**Setting the transverse strain of WMo (Imma) by adjusting the strain along [010] under uniaxial stress**

The aim is to find the strain along [010] under uniaxial stress giving WMo (Imma) a transverse strain of 0.77 %, accurate to 0.07 %. Each run is a PBEsol calculation in VASP. We can run calculations at -2.4, -1.2, +1.2 and +2.4 % and at no other settings.

The search begins with a run at +1.2 %, giving -0.35 %. So far the result is too low, and we know that a crystal that is stretched in one direction usually shrinks across it. That points to -2.4 % as the next setting. It gives 0.78 %.

That is close enough to the target of 0.77 %, and the search stops after two runs. By interpolation between the runs, exactly 0.77 % would fall at about -2.37 %.